We looked among 12 crystals of three elements for one whose effective hole mass came to 1.50 mₑ, within 0.09 mₑ, calculating one candidate after another with PW91 in GPAW. Before these calculations, the crystal structures had been relaxed with PBEsol.

Below are the candidates together with their minimum direct gap, as found in earlier calculations.

```
candidate         minimum direct gap (eV)
GeSn3O8 (P-4m2)                      1.40
HfZnO3 (R3c)                         3.65
BaTiS3 (P3m1)                        0.87
Al5GaN6 (P31m)                       3.84
LuTaO4 (P-4m2)                       2.67
MgZnSe2 (P3m1)                       1.65
LiScTe2 (R-3m)                       1.14
GaB2P3 (I-4m2)                       0.60
PbTe2O6 (P2_1/c)                     1.88
Si3GeO8 (C2)                         4.91
Pb2SeS (P3m1)                        1.16
LiYTe2 (R-3m)                        2.01
```

Earlier results for crystals of three elements showed that those with a larger minimum direct gap mostly had a larger effective hole mass, and this guided the choice. BaTiS3 was calculated first. Its effective hole mass came to 0.99 mₑ. Since the value was below the target, MgZnSe2 was tried next, with a larger minimum direct gap of 1.65 eV. The result was 0.34 mₑ. The value for MgZnSe2 ended up further from the target, so the minimum direct gap evidently did not settle everything. The search proceeded. With the result too low, the next pick was HfZnO3, whose minimum direct gap was larger at 3.65 eV. It gave 2.70 mₑ. Fitting a straight line to the two latest results gave a minimum direct gap of about 2.63 eV. The nearest remaining candidate, LuTaO4 with 2.67 eV, yielded 1.44 mₑ. That was close enough to 1.50 mₑ, so this crystal was the one the search had been looking for. It took four runs.